I searched 8 crystals of space group P-4m2 for a minimum direct gap of 3.24 eV, with a tolerance of 0.10 eV, calculating one candidate at a time with PBE0 in VASP. Before these calculations, the geometries had already been relaxed with PBEsol.

For each candidate I already had the mean atomic mass, shown in this table.

| candidate | mean atomic mass (u) |
|---|---|
| KNaHgTe2 | 103.58 |
| ScTaO4 | 48.32 |
| LaTaO4 | 63.98 |
| GaInSb2 | 107.02 |
| GaInP2 | 61.62 |
| Ga3InN4 | 47.50 |
| NaLiHgTe2 | 97.14 |
| GaInAs2 | 83.60 |

I chose the next candidate using a trend from earlier results: for crystals of space group P-4m2, a higher mean atomic mass mostly means a smaller minimum direct gap.

1. First I calculated KNaHgTe2 and got 1.16 eV.
2. To bring the value up, LaTaO4 is chosen for its lower mean atomic mass (63.98 u). Result: 4.77 eV.
3. The straight line through the last two points hits the target around a mean atomic mass of 80.76 u. GaInAs2 is closest among the rest, with 83.60 u, and gives 1.35 eV.

Going through my results again, the search rule says the crystal I want should have a mean atomic mass somewhere from 63.98 u to 83.60 u. I checked the candidates I haven't run yet, and none of them lands there. The closest value I have is 4.77 eV, for LaTaO4, so I'll leave the search at that.